# Screening crystals of space group P2/m for a target formation energy

Target: a formation energy of −1.637 eV/atom, within 0.060 eV/atom. Candidates: 9 crystals of space group P2/m. Method: PBE in GPAW 26.7.0, one candidate at a time. The table lists the mean atomic mass of each candidate. These values are already known.

| candidate | mean atomic mass (u) |
|---|---|
| Na4MnNiCl8 | 35 |
| Ti2RuMo | 73 |
| Sc7InN8 | 34 |
| TiNb5 | 85 |
| MgAlSe2I | 67 |
| Fe2CoNi | 57 |
| Ti2FeMo | 62 |
| TiTa2W3 | 160 |
| Y4N3F3 | 45 |

For crystals of space group P2/m, earlier results link the two properties. Those with a higher mean atomic mass mostly have a higher formation energy. The next candidate is chosen on this basis. We start with Na4MnNiCl8. It gives −1.416 eV/atom. Above the target, so we move to a lower mean atomic mass. Sc7InN8 has 34 u and gives −1.616 eV/atom. This crystal meets the target of −1.637 eV/atom. The search ends here.